Screening crystals that contain oxygen for a specified volume per atom

Target: a volume per atom of 19.16 Å³ ± 0.70 Å³. Candidates: 13 crystals that contain oxygen. Method: revPBE+D3(BJ), CP2K, one candidate per run. Known mean atomic mass of the candidates:

\begin{tabular}{lr}
\hline
candidate & mean atomic mass (u) \\
\hline
Zn4Se3O (P-43m) & 64.30 \\
Mg3ZnO4 (P4/mmm) & 25.29 \\
SiO2 (rutile) & 20.03 \\
Ge3SnO8 (C222) & 38.72 \\
KCaCO3F (P-6m2) & 22.60 \\
GaInCu2O4 (P2/m) & 46.95 \\
Zn2As2O7 (C2/m) & 35.69 \\
Ca4BiSbO (I4mm) & 72.44 \\
CO2 (I-42d) & 14.67 \\
MgCdO2 (P4/mmm) & 42.18 \\
La2MgBiO6 (R-3) & 60.71 \\
Sr3PbO (Pm-3m) & 97.21 \\
Li3InO2 (Cmme) & 27.94 \\
\hline
\end{tabular}

Within crystals that contain oxygen, the mean atomic mass and the volume per atom have so far tended to rise together, those with a higher mean atomic mass mostly having a larger volume per atom. This informs the selection. First to be calculated is Ge3SnO8, with 11.59 Å³. Below target. Next: Ca4BiSbO, higher mean atomic mass (72.44 u). Result: 25.33 Å³. Joining the two latest results by a straight line places the target near a mean atomic mass of 57.30 u. La2MgBiO6, with 60.71 u, is the nearest remaining candidate and yields 14.43 Å³. Estimate (straight line through the last two results): mean atomic mass about 65.80 u. Nearest remaining: Zn4Se3O (64.30 u). Result: 19.41 Å³. The result matches the target of 19.16 Å³, so this crystal is the one looked for, found after four runs.